The question here is at which pressure the mean nearest-neighbour distance of Sc2GaInO6 (P-6m2) comes to 2.0177 Å, to within 0.0010 Å. Calculations with PBEsol in Quantum ESPRESSO are used to find it. Calculations can be run only at the settings 0, 1.5, 3 and 6 GPa.

The first run, at 0 GPa, gives 2.0282 Å.

The result is too high. Physics helps with the next choice here: pressure usually brings the atoms closer together. Following this, we move to 3 GPa, which gives 2.0170 Å. That lies close enough to the target of 2.0177 Å, and the search is complete after two runs.